Which of these 13 crystals that contain aluminium reaches a longitudinal speed of sound of 5.51 km/s? A miss of up to 0.09 km/s is allowed. We compute the longitudinal speed of sound of one candidate after another, using PET-OMat-S in UPET.

Earlier calculations give the mean nearest-neighbour distance of each candidate. They are listed below.

\begin{tabular}{lrr}
\hline
candidate & structure & mean nearest-neighbour distance (Å) \\
\hline
Cr4AlGa & P4/nmm & 2.48 \\
Ta3NbAl8 & P3m1 & 2.67 \\
AlIn3Pd2 & Cmmm & 2.68 \\
Zn4Al5Au & Cm & 2.62 \\
Al3SbAs2 & Imm2 & 2.52 \\
Al2Se3 & Immm & 2.53 \\
AlGa4Sb3P2 & R3m & 2.51 \\
Al2In4As3P3 & Cm & 2.52 \\
AlCo2Cu2 & Imm2 & 2.49 \\
Al5CoNi2Rh2 & C2/m & 2.50 \\
Al5Sb4P & R3m & 2.60 \\
AlGa2In3Te4S4 & Pm & 2.59 \\
AlCo2Cu2 & I4/mmm & 2.45 \\
\hline
\end{tabular}

Earlier work on crystals that contain aluminium helps here. In those crystals, the longitudinal speed of sound mostly falls as the mean nearest-neighbour distance rises. So we pick candidates accordingly.

1. Start with Al2In4As3P3. The calculated longitudinal speed of sound is 4.76 km/s.
2. The result is below the target. We move to AlCo2Cu2 (I4/mmm), with a smaller mean nearest-neighbour distance of 2.45 Å. Its result is 5.44 km/s.

This is the crystal we were looking for.